## Screening crystals of space group C2/m that contain oxygen by longitudinal speed of sound

Among 11 crystals of space group C2/m that contain oxygen, we look for one with a longitudinal speed of sound of 5.80 km/s within 0.20 km/s. SevenNet-l3i5 calculations in SevenNet handle one candidate after the other. Earlier calculations supply these values of the volume per atom for the candidates:

<table>
<tr><th>candidate</th><th>volume per atom (Å³)</th></tr>
<tr><td>K8NbGaO8</td><td>20.6</td></tr>
<tr><td>ZrHf4O10</td><td>11.0</td></tr>
<tr><td>Li2AlGaO4</td><td>8.8</td></tr>
<tr><td>Mg4ZrGeO8</td><td>11.5</td></tr>
<tr><td>Na2LiRh3O6</td><td>10.9</td></tr>
<tr><td>HfTa3O8</td><td>12.2</td></tr>
<tr><td>Lu2Si2O7</td><td>12.7</td></tr>
<tr><td>LuScTi2O7</td><td>13.9</td></tr>
<tr><td>Na8NbGaO8</td><td>15.6</td></tr>
<tr><td>ZnSiO3</td><td>9.8</td></tr>
<tr><td>Rb8NbGaO8</td><td>23.3</td></tr>
</table>

This trend holds for crystals of space group C2/m that contain oxygen in earlier results: as the volume per atom gets larger, the longitudinal speed of sound mostly gets lower. It guides which candidate comes next.

For Na8NbGaO8, the first candidate, the calculation yields 4.61 km/s.

To raise the value, the next candidate is HfTa3O8, with a smaller volume per atom of 12.2 Å³. It gives 5.86 km/s.

This crystal reaches the target of 5.80 km/s within the tolerance, and the search stops.